To find the strain along [100] under uniaxial stress that brings the uniaxial stress of ZrHfO4 (Pc) to 2.168 GPa within 0.200 GPa, runs with PBE in the unnamed code are made at several settings. Runs could be performed at -1, -0.5, +0.5 and +1 % and at no other settings.

To begin with, a run at +0.5 % gives 1.135 GPa.

The value so far was too low. Since more stretching needs more tensile stress, the next run moved to +1 %, which gave 2.288 GPa.

Since this is within the tolerance of the target value, the search was complete after two runs.